In this example we search among 11 crystals of space group Amm2. The goal is a Young's modulus of 197 GPa, within 10 GPa. We run PBEsol calculations in VASP, one candidate after another.

We already know the volume per atom for every candidate from earlier calculations. Here they are.

```json
[
  {"candidate": "MgV2ZnO6", "volume per atom (Å³)": 13.9},
  {"candidate": "AlGaB2N4", "volume per atom (Å³)": 8.2},
  {"candidate": "TiNb2CN2", "volume per atom (Å³)": 10.5},
  {"candidate": "AlB3As4", "volume per atom (Å³)": 15.9},
  {"candidate": "AlB3P4", "volume per atom (Å³)": 13.7},
  {"candidate": "Al2Ga2As3P", "volume per atom (Å³)": 22.2},
  {"candidate": "GaIn3Sb2P2", "volume per atom (Å³)": 28.3},
  {"candidate": "Si3PbC4", "volume per atom (Å³)": 12.1},
  {"candidate": "KNaTa2O6", "volume per atom (Å³)": 12.5},
  {"candidate": "TiCrH", "volume per atom (Å³)": 9.7},
  {"candidate": "AlB3N4", "volume per atom (Å³)": 7.0}
]
```

Earlier results for crystals of space group Amm2 show a trend. Those with a larger volume per atom mostly have a lower Young's modulus. We use this to guide our choice.

The search starts at GaIn3Sb2P2. There the Young's modulus is 68 GPa. The target is higher than this. We move to a crystal with a smaller volume per atom. That is Al2Ga2As3P, at 22.2 Å³. The result is 108 GPa. A linear estimate from the last two results places the target near a volume per atom of 8.6 Å³. The closest remaining candidate is AlGaB2N4, at 8.2 Å³, giving 439 GPa. By a straight line through the last two points, the target lies near 18.4 Å³ in volume per atom. AlB3As4 (15.9 Å³) is nearest and gives 194 GPa. This crystal is the one we wanted. The search ends after four runs.